Calculations with PBE in Quantum ESPRESSO are used to find the strain along [0001] under uniaxial stress at which the mean nearest-neighbour distance of TaVC2 (P-6m2) is 2.1386 Å, within 0.0007 Å. The available runs are restricted to -1, 0, +1 and +2 %, and no intermediate settings can be computed.

Starting at −1 %, the calculation returns 2.1330 Å. The current value is too low. It is known that stretching a crystal usually moves its atoms apart. The search therefore moves to +1 %, which yields 2.1402 Å.

The results at −1 % and +1 % lie on opposite sides of the target. At 0 %, between these two settings, the value is 2.1366 Å. The search ends without a suitable setting. Although 2.1386 Å lies between the results for the adjacent settings 0 % and +1 %, both fall outside the tolerance. The nearer result is that for +1 %, 2.1402 Å, and a straight line between the two reaches the target at about +0.6 %.